### Using biaxial strain in the (0001) plane to adjust the mean nearest-neighbour distance of ZrSiC2 (P6_3mc)

For ZrSiC2 (P6_3mc), the mean nearest-neighbour distance depends on the biaxial strain in the (0001) plane. We look for the setting that gives 1.9653 Å, within 0.0009 Å, using PBEsol in Quantum ESPRESSO 7.5. Only a fixed set of settings can be run: -3, -2, -1 and 0 %.

We start at −3 %. The result is 1.9533 Å. Here the result is too low. Since stretching a crystal usually moves its atoms apart, we can tell where to look rather than guess. The next run uses −2 %, and it yields 1.9591 Å. The last two runs define a straight line. It meets the target at about −0.9 %, so we take the nearest setting, −1 %. The result is 1.9649 Å. That is close enough to 1.9653 Å, and we can stop here.